On the share of In replaced by Al required for a given formation energy of In3AsP2 (Cm)

For In3AsP2 (Cm), the share of In replaced by Al is sought at which the formation energy comes to -0.589 eV/atom, within 0.020 eV/atom. Each run is a calculation with PBE in GPAW. The set of settings at which calculations were possible is limited to 0, 33.3, 66.7, 83.3 and 100 %.

At 83.3 %, the initial run yields -0.505 eV/atom. Being too high, the first value calls for a second run, since the appropriate direction cannot be inferred from one result. At 66.7 %, the value is -0.454 eV/atom. As the last step led away from the target, the next setting, 100 %, is chosen on the other side. It gives -0.578 eV/atom. This lies within the tolerance around the target of -0.589 eV/atom, and the search ends after three runs.